Matching a target work function within films that contain titanium

The search looks among 11 films that contain titanium for one with a work function of 3.64 eV, to within 0.05 eV. Candidates are calculated one after the other with r2SCAN in VASP.

The candidates and their mean nearest-neighbour distance, as found in earlier calculations, are as follows.

| candidate | crystal structure | film | mean nearest-neighbour distance (Å) |
|---|---|---|---|
| HfTiSi2(010) | P2_1/m | 3.7 Å | 2.52 |
| Ti2CuRu(110) | P4/mmm | 6.5 Å | 2.57 |
| TiAl3(111) | Cu3Au type | 11.4 Å | 2.73 |
| Ti2N(001) | rutile | 4.5 Å | 1.96 |
| TiMo(010) | Cmmm | 9.3 Å | 2.67 |
| TiSiGe(010) | Fdd2 | 4.3 Å | 2.49 |
| TiTaSi4(100) | C2/m | 13.6 Å | 2.53 |
| Ti5MoN6(100) | C2/m | 4.5 Å | 2.05 |
| ZrTiSi4(010) | P-1 | 10.0 Å | 2.47 |
| TiIrSi2(001) | P2_1/m | 12.0 Å | 2.41 |
| Ti3MoN2(100) | Imm2 | 6.2 Å | 2.01 |

In earlier results for films that contain titanium, mean nearest-neighbour distance and work function have mostly risen together, a larger mean nearest-neighbour distance going with a larger work function. This helps decide which candidate to try.

Starting with ZrTiSi4(010), the work function comes out at 3.86 eV. Since the value is too high, the search turns to a smaller mean nearest-neighbour distance, choosing TiIrSi2(001) (2.41 Å). It gives 5.00 eV. With TiIrSi2(001), the value moved the wrong way despite the rule of thumb, showing that the mean nearest-neighbour distance alone does not decide the outcome. The search continues from here. To bring the value down, a crystal with a smaller mean nearest-neighbour distance is chosen: Ti2N(001), at 1.96 Å. It gives 3.45 eV. A linear estimate places the target at a mean nearest-neighbour distance of about 2.02 Å. The nearest candidate still available is Ti3MoN2(100), with 2.01 Å, and its result is 3.65 eV. This crystal is the one that was looked for, so the search ends after four runs.